### A target ionisation energy among films with (10-10) faces

This search goes through 13 films with (10-10) faces to find an ionisation energy of 6.58 eV, within 0.10 eV. One candidate is calculated at a time, using HSE06@PBE in GPAW. The crystal structures were relaxed beforehand with PBEsol. The table below gives the band gap of every candidate, taken from earlier calculations.

| candidate | crystal structure | film | band gap (eV) |
|---|---|---|---|
| MgTe(10-10) | wurtzite | 11.9 Å | 3.27 |
| Si5S2O8(10-10) | – | 7 Å, S at the surface | 2.63 |
| ZnTe(10-10) | P6_3mc | 11.1 Å | 2.17 |
| SiC(10-10) | wurtzite | 8.0 Å, H-capped | 3.97 |
| AlGa3In2N6(10-10) | P31m | 14.8 Å | 2.40 |
| SrCa2F6(10-10) | P-3m1 | 6.8 Å | 8.05 |
| Sr2MgH5Cl(10-10) | – | 9 Å, Cl at the surface | 3.32 |
| GaP(10-10) | wurtzite | 13.3 Å | 2.01 |
| Zn2CdSe3(10-10) | P6_3mc | 10.6 Å | 2.25 |
| PbSnS2(10-10) | R-3m | 8.3 Å | 0.88 |
| BaCa2F6(10-10) | P-3m1 | 14.0 Å | 7.55 |
| CdS(10-10) | wurtzite | 10.7 Å | 2.37 |
| Al3In3SbAs3P2(10-10) | P31m | 12.4 Å | 1.73 |

Previous results for films with (10-10) faces suggest a link: a larger band gap mostly comes with a higher ionisation energy. The choice of candidates follows this. For a start, Zn2CdSe3(10-10) is taken. Its ionisation energy is 6.14 eV. Too low. The search moves to a larger band gap and takes Si5S2O8(10-10) (2.63 eV). Its result is 7.41 eV. Too high. The search moves to a smaller band gap and takes CdS(10-10) (2.37 eV). Its result is 6.56 eV. This is the crystal the search was aiming for.